The aim here is to find the biaxial strain in the (110) plane at which the in-plane stress of Cd2SO (P4/mmm) reaches 0.92 GPa, within 0.20 GPa. The calculations use PBE in SIESTA. Calculations were possible only at -1, -0.5, +0.5 and +1 %.

At −0.5 %, the first calculation gives −0.89 GPa. The value so far is too low. Since more stretching needs more tensile stress, the next setting should lie on the side that corrects this, so we try +1 %, which gives 1.50 GPa. The straight line through the last two points meets the target at roughly +0.64 %. At +0.5 %, the closest available setting, the result is 0.79 GPa. With this result inside the tolerance, we can stop the search.

To keep track of them, the runs are listed here in the same order in which they were done.

```
strain (%)  in-plane stress (GPa)
−0.5                        −0.89
1                            1.50
0.5                          0.79
```